Picking one of the crystals that contain calcium by its volume per atom

We look for a volume per atom of 18.12 Å³, within 0.70 Å³, among 12 crystals that contain calcium. The volume per atom is calculated with PBE in SIESTA, one candidate at a time.

The mean atomic mass is already known for every candidate. Here it is:

| candidate | mean atomic mass (u) |
|---|---|
| Ca4Sb2O (I4/mmm) | 60 |
| SrCaF4 (R-3m) | 34 |
| Sr3Ca4La (Im-3m) | 70 |
| Sr2Ca2Bi2O (Imm2) | 98 |
| Ca2Zn3O5 (Immm) | 36 |
| Ca2MgMoO6 (I4/m) | 30 |
| CaWO4 (I4_1/amd) | 48 |
| CaCuH3 (cubic perovskite) | 21 |
| CaIrSi3 (I4mm) | 63 |
| CaZr2PbO6 (P4mm) | 53 |
| BaCaZr2O6 (Amm2) | 46 |
| Sr2CaTa3O9 (Cmmm) | 60 |

Earlier results for crystals that contain calcium link the two properties: a higher mean atomic mass mostly comes with a larger volume per atom. This holds for crystals that contain calcium, and we use it to guide the choice.

First up is CaCuH3, with a volume per atom of 9.48 Å³. This is too low, so we go to a crystal with a higher mean atomic mass. That is Ca2Zn3O5, with 36 u. Its result is 12.36 Å³. The linear estimate from the last two results is a mean atomic mass of about 66 u. CaIrSi3, at 63 u, is the nearest one left. Its result is 17.69 Å³. That is close enough to 18.12 Å³. This crystal is the one we wanted.